Calculations with HSE06@PBE in GPAW 26.7.0 were run one candidate at a time to find which of 8 films with (11-20) faces had an ionisation energy of 4.97 eV, within 0.04 eV. The crystal structures had been relaxed beforehand with r2SCAN. For each candidate, the band gap was available from previous calculations. These values are listed here.

```
candidate	crystal structure	film	band gap (eV)
Ge2SnTe2Se(11-20)	P3m1	6.3 Å	1.15
MgCdTe2(11-20)	P3m1	9.2 Å	2.75
ZnHgSeS(11-20)	P3m1	6.1 Å	2.55
GeTe(11-20)	R3m	10.4 Å	1.02
Tl3AsSe3(11-20)	R3m	9.8 Å	1.79
AlIn2Sb3(11-20)	P3m1	9.1 Å	1.34
Li2HCl(11-20)	R-3m	5.0 Å	4.37
Cs2O(11-20)	R-3m	18.6 Å	2.09
```

Earlier results for films with (11-20) faces showed that those with a larger band gap mostly had a higher ionisation energy, and this guided the choice of candidates.

The calculation for the first candidate, MgCdTe2(11-20), gave 6.09 eV.

With the result too high, we chose AlIn2Sb3(11-20), whose band gap of 1.34 eV was smaller. Its calculation gave 4.98 eV.

That result matched 4.97 eV within the tolerance, so the search stopped after two runs.